Matching a prescribed volume per atom within crystals of four elements

Which of 11 crystals of four elements has a volume per atom of 12.81 Å³, to within 0.70 Å³? The volume per atom is obtained candidate by candidate from HSE06 calculations in VASP 6.6.1.

The table below lists the candidates together with their known mean atomic mass.

| candidate | structure | mean atomic mass (u) |
|---|---|---|
| Ba2LuRuO6 | Fm-3m | 65 |
| GaBAsP | R3m | 47 |
| Sr2YFeO6 | Fm-3m | 42 |
| AlGaCu2Te4 | I-4 | 92 |
| MgAlGaO4 | Imma | 26 |
| Mg4ZnHgO6 | P-3m1 | 38 |
| Mg2ScCuS4 | Amm2 | 36 |
| Sr2NbAlO6 | P4/mmm | 39 |
| MgGa2SiAs4 | Aem2 | 61 |
| Ga4InSb4P | I-4 | 91 |
| In4GeP2Te | I-42m | 90 |

For crystals of four elements, previous results show a larger volume per atom in most cases where the mean atomic mass is higher. This relation directs the search. Mg4ZnHgO6 is taken first and gives 10.16 Å³. The value lies below the target. The search therefore moves to GaBAsP, with a higher mean atomic mass of 47 u, and obtains 16.87 Å³. A linear estimate from the last two results puts the target near a mean atomic mass of 42 u. The nearest remaining candidate is Sr2YFeO6, at 42 u, which yields 12.93 Å³. This crystal is therefore the one sought, and the search ends.